Locating a crystal with a chosen lattice parameter a among crystals of space group R3 that contain oxygen

The question here is which of 13 crystals of space group R3 that contain oxygen has a lattice parameter a of 5.0108 Å to within 0.0200 Å. We calculate the lattice parameter a candidate by candidate with r2SCAN+D3(BJ)-ATM, using the unnamed code. We start from the mean atomic mass, known in advance for all candidates:

```
candidate  mean atomic mass (u)
Y3AlO6                    38.97
LiTa2AgO6                 57.27
SrCaTi2O6                 31.94
KLiTaNbO6                 41.59
YAlGaInO6                 39.64
YAl3O6                    26.58
HfZn2SiO6                 43.33
LaLuSc2O6                 49.98
HfZn2SnO6                 52.40
Ti2AlCuO6                 28.23
LaSc2BiO6                 53.38
Zn2SiSnO6                 37.35
Sc3GaO6                   30.06
```

Earlier work on crystals of space group R3 that contain oxygen shows that their mean atomic mass and lattice parameter a mostly rise together: a higher mean atomic mass tends to mean a larger lattice parameter a. This informs our choice.

The first candidate is KLiTaNbO6, with a lattice parameter a of 5.5443 Å. Being above the target, this calls for a candidate with a lower mean atomic mass. YAl3O6, at 26.58 u, gives 5.0120 Å. This is within the tolerance of the target value, so this crystal is the one we were looking for, found after two runs.